The aim is to find the strain along [0001] under uniaxial stress that brings the density of ZnIn2SnO6 (R3) to 6.956 g/cm³ within 0.009 g/cm³. We calculate this with PBEsol in VASP 6.6.1. We compute this quantity only at -2.4, -1.2, 0, +1.2 and +2.4 %.

Starting at -2.4 %, we obtain a value of 7.085 g/cm³. Because stretching a crystal usually lowers its density and the present value is too high, we choose -1.2 % as the next setting. It gives 7.041 g/cm³. Drawing a straight line through the two latest results places the target at about +1.1 %. At the nearest setting, +1.2 %, we find 6.954 g/cm³. This run satisfies the tolerance and completes the search.